# Finding the strain along a shortest lattice vector under uniaxial stress at which Hf2Se3S (single layer) reaches a target ionisation energy

Here is how I found the strain along a shortest lattice vector under uniaxial stress at which Hf2Se3S (single layer) has an ionisation energy of 5.685 eV, to within 0.001 eV. All runs were done with revTPSS in VASP. For the structures, I took the ones previously relaxed with PBEsol. I should add that I can only run the calculations at -1.6, -0.8, 0, +0.8 and +1.6 % and at nothing in between.

My starting point was -0.8 %, and the result there was 5.572 eV. It was too low, and without a second point I had no idea which way to go, so I ran -1.6 % as well, giving 5.503 eV.

Drawing a straight line through the last two results puts the target at roughly +0.51 %. The closest setting I could use was +0.8 %, and there the result was 5.685 eV. Since this lies within the tolerance, the search was complete after three runs.